To find out which biaxial strain in the (100) plane gives Sn4SeS7 (Cm) a density of 4.78 g/cm³, within 0.01 g/cm³, we carry out a series of PBE+D3(BJ) calculations in VASP 6.6.1. Calculations are available only at the following settings: -3, -1.5, 0, +1.5 and +3 %.

We begin at 0 % and obtain 4.70 g/cm³.

The value so far is too low. Since stretching a crystal usually lowers its density, the next setting to try is -1.5 %, which gives 4.78 g/cm³.

This is within the tolerance, so the search ends here after two runs.